# Screening crystals that contain tin for a target formation energy

Which of 11 crystals that contain tin has a formation energy of -0.641 eV/atom, within 0.100 eV/atom? We calculate the formation energy one candidate at a time with MACE-MPA-0 in MACE. Earlier calculations provide the following volumes per atom for the candidates.

```
candidate	volume per atom (Å³)
SrTa2SnO6 (P4/mmm)	13.4
Fe9PtSn2 (Cmmm)	13.7
ZrSi3GeSnN8 (Pm)	12.8
HfSiGeSnO8 (I-4m2)	11.4
CuSnO3 (Pca2_1)	11.3
Cd2CuSnO4 (Pmm2)	15.3
InCu2Au2Sn (I4mm)	18.7
SiSn7 (Cm)	33.3
Hf2TiSnO8 (Cm)	13.6
HfSnTe4 (I-4)	39.6
Zr3SnO8 (I-42m)	11.8
```

Since earlier results for crystals that contain tin mostly pair a larger volume per atom with a higher formation energy, we choose candidates accordingly.

1. We start with Fe9PtSn2, which gives 0.058 eV/atom.
2. The result is above the target. Next is HfSiGeSnO8, with a smaller volume per atom of 11.4 Å³, giving -2.503 eV/atom.
3. A straight line through the last two results puts the target at a volume per atom of about 13.1 Å³. The closest remaining candidate is ZrSi3GeSnN8 (12.8 Å³), which gives -0.601 eV/atom.

This crystal fits the search, and no further candidates need to be checked.